# A chosen mean nearest-neighbour distance sought among crystals that contain silver

Which of 9 crystals that contain silver has a mean nearest-neighbour distance of 2.56 Å within 0.04 Å? Mean nearest-neighbour distance is calculated one candidate at a time with PBE in SIESTA.

Already known mean atomic mass per candidate:

```
candidate     structure  mean atomic mass (u)
Ag3Au        Cu3Au type                 130.1
Cs2AgSbI6         Fm-3m                 125.7
Zr3Ag3Hg2          Pmm2                 124.8
Na8InAg3Pb4       P-6m2                  90.7
AlAgO2         P6_3/mmc                  41.7
Ag2SnPbI6          P4/m                 130.3
In3Ni4Ag3          P2/m                  90.3
GaCd2AgO4          P2/m                  58.3
Na6LiAgS4          C2/m                  31.7
```

Previous results for crystals that contain silver mostly pair a higher mean atomic mass with a larger mean nearest-neighbour distance, and candidates are chosen accordingly.

The first candidate, Ag3Au, gives 2.93 Å. Above the target, so a lower mean atomic mass is tried next. Na8InAg3Pb4, at 90.7 u, gives 3.13 Å. The result for Na8InAg3Pb4 runs against the rule of thumb, showing that more than mean atomic mass matters. The search continues. We are above the target and therefore move to a lower mean atomic mass. For Na6LiAgS4, at 31.7 u, we find 2.59 Å. Match found after three runs: this crystal meets 2.56 Å within tolerance.